### Search for a target Debye temperature among crystals of space group P4/mmm

Among 11 crystals of space group P4/mmm, one with a Debye temperature of 483.7 K within 10.0 K is sought. Each candidate is calculated separately using r2SCAN in VASP.

For each candidate, the mean nearest-neighbour distance is already known from earlier calculations and is shown in the table.

```json
[
  {"candidate": "La2PN", "mean nearest-neighbour distance (Å)": 2.8652},
  {"candidate": "HgCdSe2", "mean nearest-neighbour distance (Å)": 2.8583},
  {"candidate": "ZrAl", "mean nearest-neighbour distance (Å)": 2.9901},
  {"candidate": "MnIn2", "mean nearest-neighbour distance (Å)": 2.8165},
  {"candidate": "BaSrCl4", "mean nearest-neighbour distance (Å)": 3.0770},
  {"candidate": "Y2InCu", "mean nearest-neighbour distance (Å)": 3.1537},
  {"candidate": "CaCdO2", "mean nearest-neighbour distance (Å)": 2.3763},
  {"candidate": "MnSi2", "mean nearest-neighbour distance (Å)": 2.3310},
  {"candidate": "LaPd2Sn", "mean nearest-neighbour distance (Å)": 3.0357},
  {"candidate": "ZrTiPb2O6", "mean nearest-neighbour distance (Å)": 2.1488},
  {"candidate": "CaSnPb2", "mean nearest-neighbour distance (Å)": 3.4382}
]
```

Earlier results for crystals of space group P4/mmm show that those with a larger mean nearest-neighbour distance mostly have a lower Debye temperature. This was used to guide the choice. The search begins with MnSi2, which gives 673.7 K. Because the result is too high, MnIn2 is calculated next, as its mean nearest-neighbour distance of 2.8165 Å is larger. It gives 249.2 K. The result is too low, so a crystal with a smaller mean nearest-neighbour distance is chosen next: CaCdO2, with 2.3763 Å. It gives 487.5 K. The result matches the target of 483.7 K, so this is the crystal sought. The search took three runs.